At which biaxial strain in its plane does the effective hole mass of Bi2IBrCl4 (single layer) reach 2.95 mₑ, within 0.01 mₑ? Calculations with RPBE in PySCF 2.15.1 answer this. Structure relaxation was done separately, with PBEsol. Calculations can be done for 0, +0.5, +1 and +1.5 % and for no other setting.

A run at 0 % comes first. It gives 2.89 mₑ. The first run sat at the edge of the available settings. Its value came out too low. All remaining candidates lie on one side, and +0.5 % is next. It yields 2.95 mₑ. This result meets the target. The search stops after two runs.